NbPt6Mo (P-6m2): strain along [0001] under uniaxial stress required for a given mean nearest-neighbour distance

The strain along [0001] under uniaxial stress is sought at which NbPt6Mo (P-6m2) has a mean nearest-neighbour distance of 2.714 Å (tolerance 0.001 Å). Runs are done with PBEsol in GPAW. The available settings are limited to -2, -1, 0, +1 and +2 %, and no runs are possible in between.

The initial calculation is made at −2 % and returns 2.725 Å. With 0 %, the next run gives 2.719 Å. This follows from the first run, which used the outermost setting and returned a value that was too high, so only one side of the range was left to search. By a linear estimate the target lies at about +1.7 %. The nearest setting, +2 %, is run next and gives 2.709 Å. The last two runs, joined by a straight line, point to roughly +1.0 %. Run at +1 %: 2.714 Å. This agrees with the target within tolerance, which ends the search.